At which biaxial strain in the (001) plane does the mean nearest-neighbour distance of VWO4 (Cmmm) reach 1.926 Å, within 0.002 Å? Calculations with LDA in Quantum ESPRESSO answer this. Calculations are available only at -2, -1, 0, +1 and +2 %.

Starting at 0 %, the value is 1.912 Å. So far the result is too low, and stretching a crystal usually moves its atoms apart. The search therefore continues with +1 %, giving 1.925 Å. The result is within the tolerance, and no further run is needed.